Target band gap for Ga2In2Se3S (R3m): a search over biaxial strain in the (0001) plane

At which biaxial strain in the (0001) plane does the band gap of Ga2In2Se3S (R3m) reach 0.349 eV, within 0.030 eV? I answer this with revPBE+D3(BJ) calculations in SIESTA. Before these calculations, all structures were relaxed with PBE+D3(BJ). Available settings: -1.6, -0.8, 0, +0.8 and +1.6 %. Calculations at other settings are not possible.

The first run, at 0 %, gives 0.504 eV. Too high so far. I probe +0.8 % to see which way the value moves, and obtain 0.360 eV. This result lies within the tolerance of the target, and I stop after two runs.